This memo describes a search for the strain along [001] under uniaxial stress at which WMo3Te8 (Imm2) has a band gap of 0.74 eV, with a tolerance of 0.01 eV. The calculations use PBE in CP2K 2026.2. The calculations were performed on structures that had been relaxed beforehand with rev-vdW-DF2. Only the following settings can be evaluated: 0, +1.2, +2.4 and +3.6 %.

At +1.2 %, the initial run gives 0.84 eV. The result lies above the target. To establish the direction, a second run is carried out at 0 %, which yields 0.88 eV.

Drawing a straight line through the two most recent results gives an estimate of about +4.2 %. At +3.6 %, the nearest setting available, the value is 0.74 eV. This meets the target: at +3.6 %, the value is 0.74 eV. In total, three runs were required.